Tuning the lattice parameter a of La (fcc) by share of La replaced by Y

At which share of La replaced by Y does the lattice parameter a of La (fcc) reach 5.036 Å, within 0.009 Å? This is answered here by calculations with PBEsol in Quantum ESPRESSO 7.5. For reference, the available settings are 0, 25, 75 and 100 %, and no others.

The search starts at 25 %, with a result of 5.120 Å. The value is above the target, and a single run cannot tell the direction, so we try 0 % next. The result is 5.151 Å. The last two points define a straight line that meets the target at about 93 %. At 100 %, the closest available setting, the value is 4.973 Å. A straight line through the last two runs reaches the target at about 65 %. The nearest available setting is 75 %, which gives 5.033 Å. This falls within the tolerance, so the search is complete.